Question for this entry: which of the 13 crystals of four elements reaches a bulk modulus of 45 GPa (within 7 GPa)? Each candidate gets its own MACE-MPA-0 calculation in MACE 0.3.16. From earlier calculations I already have the volume per atom of each candidate:

| candidate | structure | volume per atom (Å³) |
|---|---|---|
| ScCuSn2O6 | R3 | 12.491 |
| La2ScAlO6 | P4/mmm | 12.290 |
| AlGaBAs3 | C222_1 | 20.107 |
| FeCo3Cu3W | P-4m2 | 11.823 |
| YMn6Ge5Sn | P-6m2 | 15.255 |
| Zr2SiSnO8 | P-1 | 11.667 |
| MnZn5Te4Se2 | Cm | 27.974 |
| CuPtRuMo9 | P4mm | 15.278 |
| CsNaCd8Sb6 | Pmmm | 32.092 |
| Al2GaIn3As6 | P-4m2 | 26.472 |
| Li2CdSiTe4 | I-4 | 31.714 |
| CaY2CrO6 | R-3 | 13.061 |
| GaIn2SbAs2 | I-4m2 | 29.800 |

Among crystals of four elements, a larger volume per atom has mostly gone with a lower bulk modulus in earlier results, so I let that guide the choice. The first candidate is ScCuSn2O6, and its bulk modulus comes out as 131 GPa. To bring the value down I chose AlGaBAs3, whose volume per atom of 20.107 Å³ is larger. Its result is 75 GPa. A straight line through the last two results puts the target at a volume per atom of about 24.187 Å³. Among those left, Al2GaIn3As6 comes nearest (26.472 Å³), and it gives 61 GPa. That is too high, so next is a crystal with a larger volume per atom: MnZn5Te4Se2, at 27.974 Å³. It gives 47 GPa. This is within tolerance, so the search ends here after four runs.